The task is to find, among 10 crystals that contain magnesium, one whose shear modulus is 25 GPa within 2 GPa. The shear modulus comes from MACE-MPA-0 calculations in MACE, run for one candidate at a time. Earlier calculations already provide the mean nearest-neighbour distance of all candidates:

```
candidate      structure  mean nearest-neighbour distance (Å)
Mg5HgO6             Cmmm                               2.1237
LiMgPtSn           F-43m                               2.8098
Mg2GeO4            I-42d                               1.8412
MgZn6O7             C2/m                               2.1509
MgCdCu4Si2Se8         Pm                               2.3896
MgCO3               R-3c                               1.4639
Mg2ZnGeO4           P2/m                               2.1473
Mg3Cd2Te2Se3         R3m                               2.6864
MgHgS2                Cm                               2.5012
Ba2Mg             I4/mcm                               3.8032
```

Among crystals that contain magnesium, a larger mean nearest-neighbour distance has mostly gone with a lower shear modulus in earlier results, so the next candidate is chosen accordingly.

Starting with MgHgS2, the calculated shear modulus is 17 GPa. To bring the value up, the next candidate has a smaller mean nearest-neighbour distance: MgCdCu4Si2Se8 (2.3896 Å). The result is 20 GPa. The result is below the target, so I moved to a crystal with a smaller mean nearest-neighbour distance, namely MgZn6O7 at 2.1509 Å. It gives 70 GPa. After three runs, the search ends without a match. Going by the results so far and the rule that guided the search, the crystal we want should have a mean nearest-neighbour distance between 2.1509 Å and 2.3896 Å, but none of the untried candidates falls in that window. The closest result was that of MgCdCu4Si2Se8, at 20 GPa.